# Searching point defects in crystals that contain aluminium for a given maximum gap near the Fermi level

Here the task is to find, among 12 point defects in crystals that contain aluminium, a crystal whose maximum gap near the Fermi level is 0.68 eV, with a tolerance of 0.08 eV. Each candidate is calculated separately with LDA, running SIESTA 5.4.2. Here is the distance to the site's neighbours of each candidate, as found in earlier calculations.

```
candidate   crystal structure                      defect  mean distance to neighbours (Å)
AlIn3P4                   R3m  Zn-doped, cell of 32 atoms                            2.391
Ba2AlSbO6               Fm-3m  Zn-doped, cell of 40 atoms                            2.032
InAlSb2                  P3m1                      25% Zn                            2.613
Al2InN3                Cmc2_1                     8.33% O                            1.991
GaAlSb2                   R3m                      25% Zn                            2.601
Al3InAs4                P-43m   S-doped, cell of 32 atoms                            2.495
AlIn5P6                    Pm  Hg-doped, cell of 24 atoms                            2.502
AlGa2In2N5               Imm2                       20% C                            2.065
ScAlGa2O6                  R3                     16.7% N                            2.022
GaAlN2                  P-4m2                      25% Ge                            1.931
Al3InO6                    R3                     8.33% N                            2.000
Sc3Al2N5                 R-3m                       20% O                            2.202
```

Earlier results for point defects in crystals that contain aluminium show that those with a larger distance to the site's neighbours mostly have a smaller maximum gap near the Fermi level. I use this to guide my choice.

1. For Al2InN3 with 8.33% O, the first candidate, I find 1.64 eV.
2. That is too high, so I turn to a crystal with a larger distance to the site's neighbours: Sc3Al2N5 with 20% O, at 2.202 Å. It gives 0.69 eV.

The result lies within the tolerance of the target, which makes this the crystal I wanted.